**Screening crystals of space group R-3m that contain oxygen for a target band gap**

To find which of 10 crystals of space group R-3m that contain oxygen has a band gap of 0.723 eV within 0.100 eV, I calculated the band gap for one candidate at a time with PBE in GPAW 26.7.0. For each candidate, the formation energy is known from earlier work. The table lists them.

| candidate | formation energy (eV/atom) |
|---|---|
| YOF | -3.89 |
| Ba3Cr2O8 | -2.49 |
| LaCuO2 | -2.29 |
| BaNb2Bi2O11 | -1.75 |
| InOF | -1.90 |
| CsBiO2 | -1.16 |
| Cs2O | -0.97 |
| KScO2 | -2.75 |
| MnCdO2 | -1.07 |
| Ba2HgB2O6 | -2.24 |

Among crystals of space group R-3m that contain oxygen, a higher formation energy has mostly gone together with a smaller band gap in earlier results, and we can use that to pick candidates.

1. The first candidate is YOF, and its band gap comes out at 5.016 eV.
2. That is too high, so the next candidate should have a higher formation energy: BaNb2Bi2O11, with -1.75 eV/atom. It gives 0.761 eV.

So this crystal is the one, found after two runs.